## Which pressure puts the Fermi velocity of MgAg (CsCl type) where we want it

At what pressure does MgAg (CsCl type) reach a Fermi velocity of 13.229 ×10⁵ m/s, to within 0.010 ×10⁵ m/s? Calculations with r2SCAN in VASP 6.6.1 can settle this. The settings available are 0, 2.5, 5 and 10 GPa. No other values can be run.

The first run, at 2.5 GPa, gives 13.310 ×10⁵ m/s. Too high, but a single run doesn't show the trend. A second run at 5 GPa gives 13.382 ×10⁵ m/s. Drawing a straight line through the last two points puts the target near -0.3 GPa. The closest setting I can use is 0 GPa, and it gives 13.230 ×10⁵ m/s. The run at 0 GPa gives 13.230 ×10⁵ m/s, which meets the target of 13.229 ×10⁵ m/s. In all, that was three runs.

Here is the full list of runs, in the order I ran them:

<table>
<tr><th>pressure (GPa)</th><th>mean Fermi velocity (×10⁵ m/s)</th></tr>
<tr><td>2.5</td><td>13.310</td></tr>
<tr><td>5</td><td>13.382</td></tr>
<tr><td>0</td><td>13.230</td></tr>
</table>